Calculations with PET-OMAD-S in UPET 0.3.1 are used to determine the share of Ba replaced by Sr at which the transverse speed of sound of BaAlGeH (P3m1) equals 2.879 km/s, within 0.010 km/s. Calculations can be carried out at the following settings only: 0, 33.3, 66.7 and 100 %.

The first run, at 0 %, gives 2.729 km/s. The first run is made at an extreme setting and yields a value that is too low. The remaining settings all lie on one side of it, so 66.7 % is chosen next. The result is 2.873 km/s. The target of 2.879 km/s is thus met within the tolerance, and the search is complete after two runs.